The question is which of 12 crystals that contain indium has a minimum direct gap of 2.98 eV, within 0.10 eV. The minimum direct gap is calculated with PBEsol in VASP, one candidate at a time. Already known for all of them, the mean atomic mass is shown in the following table.

| candidate | mean atomic mass (u) |
|---|---|
| Al2In2P3N (Pmm2) | 49 |
| Sc2GaInN4 (P2/m) | 41 |
| Ba2InSbSe5 (Cmc2_1) | 101 |
| Al3InAs4 (P-43m) | 62 |
| LaScInN3 (Imm2) | 57 |
| GaIn2B3N6 (Cm) | 35 |
| Y2Sc2GaInN6 (C2) | 45 |
| Ba2InSbS5 (Cmc2_1) | 75 |
| ScAlIn2N4 (R-3m) | 45 |
| InI3O9 (P6_3) | 49 |
| ScInO3 (Cc) | 42 |
| LiInSi2O6 (Pmm2) | 27 |

For crystals that contain indium, earlier calculations indicate that where the mean atomic mass is higher, the minimum direct gap is mostly smaller. This trend steers the search.

1. The first candidate is Sc2GaInN4, with a calculated minimum direct gap of 1.79 eV.
2. The value is too low, which points to a lower mean atomic mass. The next choice, LiInSi2O6 at 27 u, yields 3.02 eV.

With this the result falls inside the tolerance, which identifies the crystal that was looked for.